ScCuTeO (Pmm2): setting the density by biaxial strain in the (001) plane

The task: find the biaxial strain in the (001) plane at which the density of ScCuTeO (Pmm2) comes to 5.856 g/cm³, within 0.009 g/cm³. The runs use PBEsol in VASP. The choice of settings is fixed. Calculations can be done at 0, +1, +2 and +3 %, and at no other values.

At 0 %, the first run gives 5.914 g/cm³. We know that stretching a crystal usually lowers its density. The current value is too high. This points to +1 % as the next setting. The result is 5.852 g/cm³. It meets the tolerance. In total the search took two runs. Interpolating between the runs, the value would be exactly 5.856 g/cm³ near +0.94 %.